Locating a wanted minimum direct gap among crystals that contain nitrogen

This entry searches 10 crystals that contain nitrogen for a minimum direct gap of 3.31 eV within 0.20 eV, calculating one candidate at a time by WC in ABINIT. Before these calculations I relaxed the crystal structures with a different method, PBEsol. Each candidate's mean atomic mass is given below. These values are known before the search starts.

```
candidate,mean atomic mass (u)
B2PN (P3m1),16.65
HfSi5N8 (R-3m),30.78
YScAlN3 (P3m1),33.81
LiCNO (R3m),12.24
Y2ScInN4 (P4mm),49.20
NaCNO (R3m),16.25
ScInN2 (C2/m),46.95
Ge3N4 (P6_3/m),39.13
ScAl2GaN4 (Pm),28.08
Sr3SbN (Pm-3m),79.73
```

I choose candidates with the help of earlier results for crystals that contain nitrogen: in these, the mean atomic mass and the minimum direct gap mostly move in opposite directions, so a higher mean atomic mass points to a smaller minimum direct gap.

Beginning with Sr3SbN, I get 0.19 eV. That is too low, so I turn to a crystal with a lower mean atomic mass: Ge3N4, whose mean atomic mass is 39.13 u. It gives 2.12 eV. From the last two results, a straight line points to a mean atomic mass of about 14.10 u. I take LiCNO, whose mean atomic mass of 12.24 u is the closest remaining, and get 4.88 eV. Drawing a straight line through the two latest results, I expect the target at a mean atomic mass of roughly 27.54 u. Among those left, ScAl2GaN4, at 28.08 u, is nearest, and I obtain 3.19 eV. This crystal fits 3.31 eV, and it ends the search after four runs.